Using the unnamed code with PBEsol, minimum direct gap is calculated candidate by candidate to find which of 13 films that contain bismuth reaches 1.11 eV within 0.08 eV.

For each candidate, the mean nearest-neighbour distance from earlier calculations is shown below.

| candidate | crystal structure | film | mean nearest-neighbour distance (Å) |
|---|---|---|---|
| Sc2BiP(11-20) | P6_3/mmc | 3.8 Å | 2.619 |
| Li2NbBiO6(11-20) | R-3 | 10.4 Å | 1.945 |
| In5Bi2P3(100) | I-4m2 | 8.8 Å | 2.611 |
| Sr2ScBiO6(11-20) | R-3 | 8.7 Å | 2.102 |
| K2BiSbTe4(010) | C2/m | 6.7 Å | 3.138 |
| Ge2BiSbTe5(010) | Cm | 12.1 Å | 2.804 |
| AlBiO3(11-20) | R3c | 8.0 Å | 1.925 |
| BiVO4(101) | I4_1/a | 4.7 Å | 1.777 |
| Ga3Bi2P(100) | Imm2 | 8.5 Å | 2.474 |
| La5Bi5S2O18(001) | – | 10 Å, S at the surface | 2.168 |
| LaBiTeO2(100) | I4mm | 4.0 Å | 2.343 |
| Bi2Se3(100) | Pnma | 11.7 Å | 2.766 |
| Bi2TeO2(101) | I4/mmm | 11.4 Å | 2.403 |

Earlier results for films that contain bismuth indicate that those with a larger mean nearest-neighbour distance mostly have a smaller minimum direct gap, which is used to guide the search.

We begin with BiVO4(101), obtaining 3.08 eV.

A larger mean nearest-neighbour distance is needed, and Bi2Se3(100) (2.766 Å) is calculated next, returning 1.01 eV.

Next is In5Bi2P3(100), whose mean nearest-neighbour distance of 2.611 Å is smaller. Its result is 0.15 eV.

The result for In5Bi2P3(100) moved away from the target, against the rule of thumb, so mean nearest-neighbour distance is not the only factor. The search continues. A smaller mean nearest-neighbour distance is needed, and La5Bi5S2O18(001) (2.168 Å) is calculated next, returning 0.30 eV.

Since the value is too low, AlBiO3(11-20) is tried next, having a smaller mean nearest-neighbour distance of 1.925 Å. It yields 2.30 eV.

Linear estimation from the latest pair suggests a mean nearest-neighbour distance near 2.070 Å, so Sr2ScBiO6(11-20) (2.102 Å) is next, yielding 1.16 eV.

At 1.16 eV, the value for Sr2ScBiO6(11-20) satisfies the target.